Screening crystals that contain oxygen by bulk modulus

To find a bulk modulus of 193.3 GPa, within 4.0 GPa, among 11 crystals that contain oxygen, we evaluate the candidates one at a time with SevenNet-0 in SevenNet. The following table reports the formation energy of each candidate as known from earlier calculations.

| candidate | structure | formation energy (eV/atom) |
|---|---|---|
| RbHgCO3F | P-6m2 | -1.485 |
| ZrHf3O8 | P2/m | -3.510 |
| Sc2CdO4 | spinel | -2.876 |
| Sr4P2O | I4/mmm | -1.553 |
| Ba2SrTi3O9 | P-3m1 | -3.141 |
| Li2Ta3NbAg2O12 | R3 | -2.307 |
| SrSnO3 | cubic perovskite | -2.218 |
| Sc2SeSO | P6_3mc | -2.318 |
| Ba3Zr2TaO9 | P4/mmm | -3.158 |
| Ge3Se5O | P1 | -0.411 |
| La4PClO4 | C2/m | -2.978 |

For crystals that contain oxygen, earlier results link a higher formation energy to a lower bulk modulus in most cases, and the search relies on this link.

A calculation for Sc2SeSO, the first candidate, yields 90.5 GPa. The value lies below the target, and ZrHf3O8, with a lower formation energy of -3.510 eV/atom, comes next. The calculation yields 191.8 GPa. This crystal is the one the search looks for, so the search ends.